**Crystals of space group P-6: identification of a crystal with a target band gap**

Which of 8 crystals of space group P-6 has a band gap of 0.480 eV within 0.070 eV? Candidates are calculated one after the other with PBE+D3(BJ) in VASP 6.6.1.

Values of volume per atom for each candidate, from earlier calculations, are listed below.

```
candidate	volume per atom (Å³)
Si4GeC7	12.939
Ba3Na3BiP2	30.483
AlGa2B3N6	11.859
Si4PbC7	13.453
Si4SnC7	13.221
Sc2AlB3N6	11.947
AlIn2B3N6	12.696
Sr6AlGaN6	18.951
```

The selection uses a trend from earlier results for crystals of space group P-6: where the volume per atom is larger, the band gap is mostly smaller.

First run: AlIn2B3N6, with a band gap of 2.050 eV. Above target. Next is Sr6AlGaN6, with a larger volume per atom (18.951 Å³). Result: 0.564 eV. Too high. Moving to a larger volume per atom, the next run is Ba3Na3BiP2 (volume per atom 30.483 Å³), with a result of 0.495 eV. The crystal therefore matches the target, and no further candidates are needed.